Here the target is a maximum zone-centre phonon frequency without LO shift of 520.62 cm⁻¹, within 10.00 cm⁻¹. There are 10 crystals of space group Cmcm to choose from. We work through them one at a time with PET-OMat-S in UPET 0.3.1.

From earlier calculations we have the volume per atom of all candidates. The table lists them.

| candidate | volume per atom (Å³) |
|---|---|
| YSi | 21.70 |
| Zr3BiN | 19.35 |
| NiMoO4 | 13.22 |
| CaSi | 23.79 |
| SrSi | 27.87 |
| AlCoRu | 13.02 |
| SiGe3 | 22.88 |
| YBi2 | 30.04 |
| BaSi | 31.97 |
| CsAu2Br3 | 36.66 |

For crystals of space group Cmcm, earlier results link volume per atom and maximum zone-centre phonon frequency without LO shift. Where the volume per atom is larger, the maximum zone-centre phonon frequency without LO shift is mostly lower. That steers the search.

CaSi comes first. Its maximum zone-centre phonon frequency without LO shift is 377.46 cm⁻¹.

Too low. The next candidate should have a smaller volume per atom. We take Zr3BiN (19.35 Å³), which gives 515.31 cm⁻¹.

This crystal meets the target of 520.62 cm⁻¹. The search is complete.